Searching crystals of space group R3m for a chosen elastic constant C33

Which of 11 crystals of space group R3m has an elastic constant C33 of 194.6 GPa, within 6.0 GPa? We calculate the elastic constant C33 with PET-MAD-S 1.6 in UPET, one candidate at a time.

The table lists the mean nearest-neighbour distance of every candidate, taken from earlier calculations.

| candidate | mean nearest-neighbour distance (Å) |
|---|---|
| Al3Cu3Ag | 2.62 |
| Mg2Cd2Te3Se | 2.73 |
| Al2GaInBP5 | 2.27 |
| NaBiTeSe | 3.04 |
| TlBiTeSe | 3.09 |
| SrHfBiSb | 3.05 |
| TiNb3WC5 | 2.20 |
| Tl3S3N | 2.32 |
| Si3Ge3Sn2C2 | 2.20 |
| In5As4N | 2.49 |
| Mg3Cd4Te6Se | 2.78 |

Earlier results for crystals of space group R3m show that those with a larger mean nearest-neighbour distance mostly have a lower elastic constant C33. We use this to guide the choice. The first candidate is Mg2Cd2Te3Se. It gives 65.0 GPa. We need a higher value, so we choose Tl3S3N, with a smaller mean nearest-neighbour distance of 2.32 Å. Its result is 38.6 GPa. Tl3S3N goes the wrong way. The rule of thumb fails here, and other factors besides the mean nearest-neighbour distance matter. We need a higher value, so we choose TiNb3WC5, with a smaller mean nearest-neighbour distance of 2.20 Å. Its result is 412.6 GPa. Linear estimate: a mean nearest-neighbour distance of about 2.27 Å. Among the remaining crystals, Al2GaInBP5 (2.27 Å) comes nearest, and its result is 198.7 GPa. This is the crystal we are looking for, so the search stops here.